### Finding the strain along [11-20] under uniaxial stress that gives LaAlO3 (R-3c) a target minimum direct gap

This work finds, by PBE calculations with CP2K 2026.2, the strain along [11-20] under uniaxial stress for which the minimum direct gap of LaAlO3 (R-3c) equals 3.63 eV to within 0.02 eV. All structures had previously been relaxed at the PBEsol level. Runs are available at 0, +0.75, +1.5 and +2.25 % and at no intermediate values.

Initially, at 0 %, the value is 4.02 eV. Here the first setting, taken from one end of the range, gave too high a result. Consequently, the search moves to +1.5 %, which gives 3.69 eV. Since the previous step did not go far enough, +2.25 % is tried and returns 3.64 eV. Since this matches the target of 3.63 eV within the tolerance, no further runs are needed.

The table below collects every run reported here, ordered as carried out.

| strain (%) | minimum direct gap (eV) |
|---|---|
| 0 | 4.02 |
| 1.5 | 3.69 |
| 2.25 | 3.64 |